The volume per atom of SnPbSeS (Amm2) should come to 26.40 Å³, within 0.01 Å³. Calculations in VASP with rev-vdW-DF2 show at which strain along [100] under uniaxial stress this happens. Runs are possible only at -3, -2, -1 and 0 %.

A run at 0 % opens the search with 26.49 Å³. The current result is too high. It is known that stretching a crystal usually gives it more volume. This points to -2 %, which gives 26.31 Å³.

The linear estimate from the last two runs is about -1.0 %. We run at -1 %, the closest available setting, and get 26.40 Å³. This lies within the tolerance, so the search ends after three runs.